At which biaxial strain in the (001) plane does LaHO2 (P2_1/m) reach a density of 5.59 g/cm³, within 0.02 g/cm³? We answer this with r2SCAN calculations in VASP. Only the settings -4.5, -3, -1.5 and 0 % are available for runs.

The first run, at 0 %, gives 5.33 g/cm³. Next comes -1.5 %, chosen because stretching a crystal usually lowers its density and the value so far is too low. This run gives 5.43 g/cm³.

A straight line through the last two runs reaches the target at about -3.9 %. The nearest available setting is -4.5 %, which gives 5.63 g/cm³. The target lies between the results at -4.5 % and -1.5 %, so the next run is at -3 %. It gives 5.53 g/cm³. Neither -4.5 % nor -3 %, which are neighbours among the available settings, gives a result within the tolerance, although 5.59 g/cm³ lies between the two. Of these, -4.5 % is closer, with 5.63 g/cm³. A linear estimate places the target near -3.9 %.